I ask at which pressure the density of Si6GeSn (R3m) reaches 3.304 g/cm³, within 0.007 g/cm³, and answer it with GFN1-xTB calculations in tblite. Calculations can be done at 0, 1, 2 and 3 GPa and at no other settings.

Beginning with 0 GPa, I get 3.216 g/cm³.

Because pressure raises the density, a value that is too low tells me which side to search. I choose 1 GPa and obtain 3.254 g/cm³.

Drawing a straight line through the two latest results, I expect the target at roughly 2.3 GPa. The nearest setting I can use is 2 GPa. It gives 3.291 g/cm³.

I keep going the same way, to 3 GPa, since the last step did not go far enough. It yields 3.326 g/cm³.

The target of 3.304 g/cm³ lies between the results for 2 GPa and 3 GPa, which are neighbouring settings, but neither result is within the tolerance. The closest is 2 GPa, with 3.291 g/cm³. A straight line between the two results reaches the target at about 2.4 GPa.

For reference, here are all the runs described so far, in the order they were made.

| pressure (GPa) | density (g/cm³) |
|---|---|
| 0 | 3.216 |
| 1 | 3.254 |
| 2 | 3.291 |
| 3 | 3.326 |